At what pressure is the mean nearest-neighbour distance of RbVCrO6 (Imma) equal to 1.923 Å, within 0.001 Å? r2SCAN+rVV10 calculations in the unnamed code give the answer. The search is limited to 0, 2, 4 and 6 GPa, as runs at other settings are not possible.

At 0 GPa the result is 1.940 Å. The value so far is too high. Since pressure usually brings the atoms closer together, the next setting is 4 GPa. It gives 1.925 Å. The last step went the right way but not far enough. At 6 GPa, further on, the result is 1.919 Å. No available setting reaches 1.923 Å within the tolerance. The results for 4 GPa and 6 GPa, which are neighbours, enclose it. Of these, 4 GPa is closer, giving 1.925 Å. Drawing a straight line between them, the target is met near 4.7 GPa.